# Picking a crystal by its density: a look at crystals that contain nitrogen

Here the goal is a density of 8.185 g/cm³, to within 0.300 g/cm³, and the candidates are 16 crystals that contain nitrogen. Using vdW-DF-C09 in SIESTA, we calculate them one at a time. What we already know is the mean atomic mass of each crystal:

```
candidate,structure,mean atomic mass (u)
Ge5SnN8,Pm,42
Sr3Li4PbN4,I-42m,46
Ca3SnN,Pm-3m,51
ZrHfN2,Pmmn,74
SnNF,half-Heusler,51
SrLiN,P4_2/mmc,36
HfMo3N4,Cmmm,65
Hf2CN4,P-3m1,61
InAlN2,P-4m2,42
BN,NiAs type,12
GaBSbN,R3m,54
BN,P6_3/mmc,12
In2PN,P-4m2,69
ScGa5N6,Cm,40
Ca2ZnN2,I4/mmm,35
ZrNb7N8,Pmmm,53
```

Among crystals that contain nitrogen, a higher mean atomic mass has mostly gone together with a higher density in earlier results. That helps decide which candidate to try. The search begins with Sr3Li4PbN4, giving 4.314 g/cm³. The result is below the target, so we turn to a crystal with a higher mean atomic mass, namely ZrHfN2 (74 u), which gives 10.548 g/cm³. The value lies above the target. A crystal with a lower mean atomic mass should help, so GaBSbN (54 u) is next, giving 5.842 g/cm³. The linear estimate from the last two results is a mean atomic mass of about 64 u. That makes HfMo3N4, with 65 u, the nearest remaining match, and it gives 10.442 g/cm³. The last two results, joined by a straight line, reach the target at a mean atomic mass of about 60 u. Among the remaining crystals, Hf2CN4 is nearest with 61 u, giving 8.280 g/cm³. That settles it: this crystal is the one we were after.